We have 8 sheets that contain molybdenum. We want one with an ionisation energy of 5.77 eV, give or take 0.02 eV. Each candidate is calculated separately with LDA in GPAW. All structures had been relaxed in advance. That relaxation used r2SCAN, a different method.

Here is a table of the band gap for all candidates. The values come from earlier calculations.

<table>
<tr><th>candidate</th><th>band gap (eV)</th></tr>
<tr><td>MoTeSe</td><td>1.1</td></tr>
<tr><td>WMoS4</td><td>1.7</td></tr>
<tr><td>WMo2Se6</td><td>1.4</td></tr>
<tr><td>CdMoSO6</td><td>2.8</td></tr>
<tr><td>Mo2TeSe2S</td><td>1.3</td></tr>
<tr><td>Mo2TeS3</td><td>1.4</td></tr>
<tr><td>WMoSe2S2</td><td>1.6</td></tr>
<tr><td>WMoSe4</td><td>1.4</td></tr>
</table>

Earlier work on sheets that contain molybdenum gives us a hint. If the band gap is larger, the ionisation energy is mostly higher as well. We follow this hint when choosing. Our first choice is Mo2TeS3. For it we obtain 5.68 eV. This falls short of the target. Next we look for a larger band gap. We take WMoSe2S2, whose band gap is 1.6 eV. It yields 5.76 eV. Here we have found the crystal we were looking for. No more candidates need checking.